We search 11 crystals that contain indium for a formation energy of -0.578 eV/atom, allowing 0.090 eV/atom. The formation energy of each candidate is computed separately with LDA in Quantum ESPRESSO.

Earlier calculations give the volume per atom of each candidate:

```
candidate          volume per atom (Å³)
YInAg4 (F-43m)                     18.7
Al2InSb2As (P3m1)                  28.0
LiIn2Pt (Heusler)                  16.7
InPt5Si (P4/mmm)                   15.3
AlIn3B2N6 (P31m)                   10.8
Al2GaInO6 (Cm)                     10.1
GaInNi4 (P-6m2)                    12.0
ScZnInO4 (R3m)                     12.1
AlGa2InO6 (R3)                      9.8
In2Te3 (Cc)                        33.6
ScAlInN3 (P3m1)                    10.4
```

For crystals that contain indium, earlier results link a larger volume per atom to a higher formation energy in most cases. Candidates are picked with this in mind.

1. The first result, for Al2GaInO6, is -2.629 eV/atom.
2. The result falls short of the target. We move to a larger volume per atom and take Al2InSb2As (28.0 Å³), which yields -0.185 eV/atom.
3. This is too high, so the next candidate has a smaller volume per atom: YInAg4, with 18.7 Å³. It gives -0.291 eV/atom.
4. Since the value is above the target, we turn to InPt5Si, with a smaller volume per atom of 15.3 Å³. It returns -0.554 eV/atom.

That meets the target of -0.578 eV/atom within the tolerance. The search ends here, after four runs.